Selecting arsenic-doped crystals that contain sulfur by maximum gap near the Fermi level

Among 10 arsenic-doped crystals that contain sulfur, the target is a maximum gap near the Fermi level of 0.44 eV to within 0.03 eV. Calculations use PBE+D3(BJ) in VASP 6.6.1 and treat one candidate at a time.

For each candidate, the change in volume per atom is known from earlier calculations:

```
candidate   crystal structure                                                                defect  change in volume (%)
Ga3InS4                  P3m1                                            As-doped, cell of 32 atoms                   0.7
BiSb3Te5S                 R3m                                            As-doped, cell of 40 atoms                  -1.5
MoSeS                      Cm                                            As-doped, cell of 24 atoms                  -0.5
Sb4S4I3Br                  Pm                                            As-doped, cell of 24 atoms                   0.7
MoS2                 P6_3/mmc  As-doped, +3.6% biaxial strain in the (0001) plane, cell of 24 atoms                  -1.2
WMo3S8                   Pmm2                                            As-doped, cell of 24 atoms                  -0.3
Hg3TeS2                    C2                                            As-doped, cell of 24 atoms                  -1.2
Al8Se7S                  P3m1                                            As-doped, cell of 64 atoms                  -0.3
CrWSe2S2                 P3m1    As-doped, −2% biaxial strain in the (0001) plane, cell of 24 atoms                  -1.0
GaIn3Se2S2               P3m1                                            As-doped, cell of 32 atoms                  -0.7
```

Among arsenic-doped crystals that contain sulfur, a larger change in volume per atom has mostly gone with a larger maximum gap near the Fermi level in earlier results, and the search uses this as a guide.

1. First, As-doped BiSb3Te5S is calculated. Its maximum gap near the Fermi level is 0.28 eV.
2. The result falls short of the target. Moving to a larger change in volume per atom, we take As-doped CrWSe2S2 (-1.0 %), which gives 0.25 eV.
3. The result for As-doped CrWSe2S2 moved away from the target, against the rule of thumb, so the change in volume per atom is not all that counts. The search continues. Since the value is below the target, the next candidate has a larger change in volume per atom: As-doped MoSeS at -0.5 %, giving 0.45 eV.

This crystal meets the target of 0.44 eV, and the search stops here.